Reaching a chosen density in Cu3Se2 (P-42_1m) by adjusting the biaxial strain in the (001) plane

This work finds, by vdW-DF-C09 calculations with SIESTA 5.4.2, the biaxial strain in the (001) plane for which the density of Cu3Se2 (P-42_1m) equals 6.674 g/cm³ to within 0.010 g/cm³. Within this study, simulations are restricted to -3.6, -2.4, -1.2 and 0 %.

The first run, at -1.2 %, gives 6.693 g/cm³. Physical reasoning sets the next step: stretching a crystal usually lowers its density. As the value is too high, the search continues at 0 % and obtains 6.642 g/cm³. For the target of 6.674 g/cm³, the two neighbouring settings -1.2 % and 0 % give results on either side, both outside the tolerance. Closest among them is -1.2 %, with 6.693 g/cm³. Drawing a straight line between the two results gives about -0.8 %.